Among 16 crystals that contain hafnium, the search looks for a band gap of 0.75 eV, within 0.04 eV. Each candidate receives its own calculation with r2SCAN+D3(BJ)-ATM in the unnamed code. The calculations use crystal structures relaxed beforehand with another method, PBE+D3(BJ).

The following table lists the mean atomic mass of each candidate, which is already known.

```
candidate    structure  mean atomic mass (u)
Hf2Sn2Se7S          Cm                 98.27
ZrHfTe2Se2          Cm                113.81
Hf2Te3S3            Pm                104.50
HfPt2Te6          C2/m                148.25
HfSnS4            P3m1                 70.91
HfSnSe4           P3m1                102.18
HfTeSe            C2/m                128.35
HfVS4             P2/m                 59.61
Hf4PtSe2S8          Cm                 88.23
HfSnSe2S2           Cm                 86.54
Hf2Sn2Se3S5         Cm                 82.63
Hf3Se5S             Cm                106.93
SrHfTe6           Amm2                128.96
HfSnSe4          P-3m1                102.18
ZrHf2Se6          C2/m                102.45
ZrHfTe2Se2        C2/m                113.81
```

For crystals that contain hafnium, earlier results link a higher mean atomic mass to a smaller band gap in most cases. The choice of the next candidate follows this trend. The first candidate is ZrHf2Se6. Its band gap is 0.48 eV. That is too low, so the next candidate has a lower mean atomic mass: Hf4PtSe2S8, with a mean atomic mass of 88.23 u. It gives 0.96 eV. The last two results, joined by a straight line, point to a mean atomic mass of about 94.45 u. Hf2Sn2Se7S (98.27 u) lies nearest and gives 0.83 eV. The result exceeds the target. The search moves to a higher mean atomic mass and takes HfSnSe4 (P3m1) (102.18 u), which gives 0.73 eV. With this match, the search concludes after four runs.